The question is which of 10 crystals of the NiAs type has a density of states near the Fermi level of 0.598 states/eV per atom, within 0.010 states/eV per atom. The density of states near the Fermi level was calculated for one candidate at a time, with PBE in CP2K. These values refer to structures relaxed beforehand with LDA. The mean atomic mass is already known for all candidates:

| candidate | mean atomic mass (u) |
|---|---|
| HfP | 104.7 |
| NbN | 53.5 |
| TiS | 40.0 |
| CrP | 41.5 |
| CrSb | 86.9 |
| AuSn | 157.8 |
| TiP | 39.4 |
| NbP | 61.9 |
| VP | 41.0 |
| GeSn | 95.7 |

The choice of the next candidate is guided by earlier results for crystals of the NiAs type, in which a higher mean atomic mass mostly coincided with a lower density of states near the Fermi level.

For the first candidate, HfP, the density of states near the Fermi level comes out as 0.473 states/eV per atom. Since the result is below the target, I chose a crystal with a lower mean atomic mass, namely NbP (61.9 u), which gave 0.416 states/eV per atom. The result for NbP moved away from the target, against the rule of thumb, so the mean atomic mass is evidently not all that counts. Since the result is below the target, I chose a crystal with a lower mean atomic mass, namely TiP (39.4 u), which gave 0.718 states/eV per atom. A linear estimate from the last two results points to a mean atomic mass near 48.3 u. The closest remaining candidate is NbN, at 53.5 u, which gives 0.191 states/eV per atom. A linear estimate from the last two points places the target near a mean atomic mass of 42.6 u. The closest remaining candidate is CrP, at 41.5 u, which yielded 0.594 states/eV per atom. With this result, the crystal sought has been found, after five runs.